# Finding the biaxial strain in the (001) plane at which Ta2W3Si8Ge2 (Fmm2) reaches a target density

We sought the biaxial strain in the (001) plane at which the density of Ta2W3Si8Ge2 (Fmm2) reaches 9.79 g/cm³, within 0.02 g/cm³, using PBEsol calculations in the unnamed code. Runs can be carried out only at 0, +1, +2 and +3 %, with no intermediate settings.

We began at 0 %, which yields 10.11 g/cm³. So far the value is too high. It is known that stretching a crystal usually lowers its density, and the search therefore continues with +1 %, for which we obtain 9.95 g/cm³. From a straight line through the last two points, the target should lie at roughly +2.0 %. The run at +2 %, the nearest setting available, yields 9.79 g/cm³. This value is within the tolerance, so the search ends after three runs.